Among 10 crystals that contain sulfur, one with a minimum direct gap of 2.27 eV, within 0.06 eV, is sought. Each candidate gets a separate HSE06 calculation in VASP. The crystal structures were relaxed beforehand with PBEsol.

For guidance, the mean atomic mass of each candidate is given here.

```
candidate          mean atomic mass (u)
Cd4Te2SeS (P3m1)                  102.0
BeS (zinc blende)                  20.5
ZnCdSeS (Pmm2)                     72.2
Pb5TeS4 (I-4m2)                   129.2
Cd3Hg2S5 (I-4m2)                   89.9
Cd4Se3S (Cm)                       89.8
ZnCd5S6 (P3m1)                     68.3
ZnPb5SeS5 (P2)                    111.7
Mg3Cd3Se5S (P3m1)                  69.8
Pb5Se2S3 (R-3m)                   129.0
```

Earlier results for crystals that contain sulfur show that a higher mean atomic mass mostly goes with a smaller minimum direct gap. This guides the choice.

The first candidate is Cd4Se3S, with a minimum direct gap of 1.74 eV.

This is too low, so the next candidate has a lower mean atomic mass: ZnCdSeS, at 72.2 u. It gives 2.10 eV.

By a linear estimate from the last two results, the target lies near a mean atomic mass of 63.9 u. The closest candidate left is ZnCd5S6 (68.3 u), which yields 2.35 eV.

Above the target. Next is Mg3Cd3Se5S, whose mean atomic mass is higher at 69.8 u, giving 2.34 eV.

The search closes here. From the results and the rule used to pick candidates, the wanted mean atomic mass lies between 69.8 u and 72.2 u, and none of the untried crystals has a value in that range. Closest so far: Mg3Cd3Se5S, with 2.34 eV.